Among 10 crystals of space group P2_1 that contain oxygen, the aim is one with a formation energy of -1.403 eV/atom, give or take 0.070 eV/atom. The formation energy is calculated with PBE in VASP for one candidate after another. For every candidate, the mean nearest-neighbour distance is known from previous calculations:

| candidate | mean nearest-neighbour distance (Å) |
|---|---|
| WMoO6 | 1.7875 |
| CsPH2O4 | 1.4757 |
| ZrGeO4 | 1.9304 |
| CsAsH2O4 | 1.5057 |
| CsSbH2O4 | 1.5255 |
| SiPbO4 | 1.7894 |
| ScNbO4 | 2.0122 |
| ZrTiO4 | 1.9938 |
| GeSnO4 | 1.7919 |
| HfTiO4 | 1.9931 |

Among crystals of space group P2_1 that contain oxygen, a larger mean nearest-neighbour distance has mostly gone together with a lower formation energy in earlier results, and that pattern guides the search.

The search starts with SiPbO4, which gives -1.693 eV/atom. To bring the value up, a crystal with a smaller mean nearest-neighbour distance is chosen: WMoO6, at 1.7875 Å. It gives -2.060 eV/atom. The rule of thumb fails for WMoO6, whose result moves away from the target. Something besides mean nearest-neighbour distance matters, so more candidates follow. Since the value is below the target, CsAsH2O4 follows, its mean nearest-neighbour distance of 1.5057 Å being smaller. It returns -1.375 eV/atom. This is the crystal the search was looking for, found after three runs.